Which uniaxial strain along z gives SrTe (rock salt) the wanted pressure

Search log for SrTe (rock salt): which uniaxial strain along z gives a pressure of 0.36 GPa, with a tolerance of 0.07 GPa? Each point is a PBE calculation in the unnamed code. Runs can be done at -3, -2.5, -2, -1.5, -1, -0.5, +1, +1.5, +2, +2.5 and +3 % only.

Starting point +2 % yields -0.59 GPa. With the value too low and the fact that stretching a crystal lowers the pressure in it, -1 % is the next setting to run. It yields 0.33 GPa. Close enough to 0.36 GPa. Done after two runs.